To identify a crystal with a band gap of 1.5 eV (tolerance 0.1 eV) among 11 crystals that contain tin, PBE calculations were run in SIESTA for one candidate at a time. The table below gives the mean nearest-neighbour distance for each candidate, as obtained in previous calculations.

| candidate | mean nearest-neighbour distance (Å) |
|---|---|
| Mg6AlSn (P-6m2) | 3.1082 |
| ZnSnAsP (R3m) | 2.5097 |
| Ca3ZrSn2O9 (Cmmm) | 2.1544 |
| Si5Sn2Pb (Pm) | 2.4769 |
| Sr3ZrSn2O9 (Cmmm) | 2.2271 |
| Sr4ZrHf2SnO12 (P2/m) | 2.1831 |
| La2Sn2O7 (Fd-3m) | 2.1924 |
| HfSnO4 (F-43m) | 1.9423 |
| Si2GeSn (P3m1) | 2.4704 |
| AlCuSn (I4mm) | 2.7266 |
| Ba3ZrSn2O9 (Cmmm) | 2.2731 |

Among crystals that contain tin, earlier results showed that the band gap was mostly smaller where the mean nearest-neighbour distance was larger, and candidates were chosen accordingly.

1. The initial candidate, HfSnO4, gave a band gap of 3.7 eV.
2. The result was too high, so a crystal with a larger mean nearest-neighbour distance was chosen next: Si2GeSn, with a mean nearest-neighbour distance of 2.4704 Å. It gave 0.0 eV.
3. According to a linear estimate, the target corresponded to a mean nearest-neighbour distance of about 2.2563 Å. The next candidate was Ba3ZrSn2O9 (2.2731 Å), which gave 1.5 eV.

This crystal was therefore the one sought, and the search ended.